### GaInP2 (P-4m2): adjusting biaxial strain in the (001) plane to obtain a required volume per atom

At which biaxial strain in the (001) plane does the volume per atom of GaInP2 (P-4m2) reach 24.30 Å³, within 0.04 Å³? This is determined here through GFN1-xTB calculations in tblite. The runs were restricted to -2, -1, 0, +1 and +2 %, and no other settings can be evaluated.

The first run, at 0 %, gives 24.06 Å³. At this stage the result is too low. It is known that stretching a crystal usually gives it more volume. The search therefore moves to +2 %, where the value is 24.47 Å³. A linear estimate from the last two results places the target near +1.2 %. At +1 %, the closest setting available, the value is 24.27 Å³. The value is sufficiently close to the target of 24.30 Å³, and the search is complete after three runs.